Which of these 9 crystals of space group Cmc2_1 reaches a band gap of 5.06 eV, to within 0.10 eV? Candidates were calculated one by one, LDA in Quantum ESPRESSO 7.5.

For reference, here is the mean nearest-neighbour distance of every candidate, taken from earlier calculations:

```
candidate  mean nearest-neighbour distance (Å)
AlB2N3                                  1.6189
LaTaO4                                  2.0058
LiSi2N3                                 1.7584
Ti2N2O                                  1.8289
Al2InN3                                 1.9220
MgTiSnO5                                1.9281
Si2N2O                                  1.6587
MgZn2O3                                 1.9457
Al2GaN3                                 1.8856
```

Among crystals of space group Cmc2_1, a larger mean nearest-neighbour distance has mostly gone with a smaller band gap in earlier results, so the search uses that.

1. The calculated band gap of Al2GaN3, the first candidate, is 3.59 eV.
2. Below target, so the next candidate has a smaller mean nearest-neighbour distance: LiSi2N3 at 1.7584 Å. It gives 4.97 eV.

That is close enough to 5.06 eV to be within the tolerance, so this crystal is the one sought.